# Which of the crystals of four elements has the wanted band gap

Using PBEsol in VASP 6.6.1, we calculate the band gap of 12 crystals of four elements one at a time until one lies within 0.090 eV of 2.330 eV. The table below lists the formation energy of each candidate from earlier calculations.

```
candidate	structure	formation energy (eV/atom)
Ta3Nb2Si4C	Imm2	-0.19
Ca2ScTaO6	Pmm2	-3.17
Na2Li2TeO	R-3m	-0.91
ScAlIn2O6	R-3	-2.44
Co2Ni2GeSn	P3m1	-0.13
PtRuSiGe	P4mm	-0.39
AlNi2PtIr4	R-3m	-0.02
ZnFe2Co4Si	P4/mmm	-0.27
Al2GaIn3Sb6	C2	-0.08
K2LaNdO4	I-4m2	-2.59
Al2Ga3InN6	R3	-0.80
MgZnCdO3	P2_1/m	-1.71
```

Earlier results for crystals of four elements suggest a rule. Those with a higher formation energy mostly show a smaller band gap, and this steers the choice. For Ca2ScTaO6, the first candidate, the calculation gives 2.860 eV. Since the value is above the target, the next choice is ScAlIn2O6, whose formation energy is higher at -2.44 eV/atom. The result is 2.353 eV. The search ends with this crystal, which meets the target after two runs.